At what biaxial strain in the (100) plane does the in-plane stress of PtSnS4 (P2/m) reach 2.6 GPa, to within 0.3 GPa? We answer this with calculations using PBE+D3(BJ) in VASP. Calculations can only be run at the following settings: -2, -1, +1 and +2 %.

At -2 %, the first calculation gives -3.7 GPa. Our value is too low. It is known that more stretching needs more tensile stress, so the search continues with -1 %. This gives -1.8 GPa. From a straight line through the two most recent points, the target lies near +1.3 %. At +1 %, the nearest available setting, the result is 1.7 GPa. The last step went in the right direction but not far enough, so the next run is at +2 %. It gives 3.3 GPa. Between +1 % and +2 % the result passes through 2.6 GPa, but neither setting gives a value within the tolerance. The nearer one is +2 %, with 3.3 GPa. On a straight line between the two results, the target would sit at approximately +1.6 %.

The following table gathers the runs described above, listed in the order they were done.

```
strain (%)	in-plane stress (GPa)
-2	-3.7
-1	-1.8
1	1.7
2	3.3
```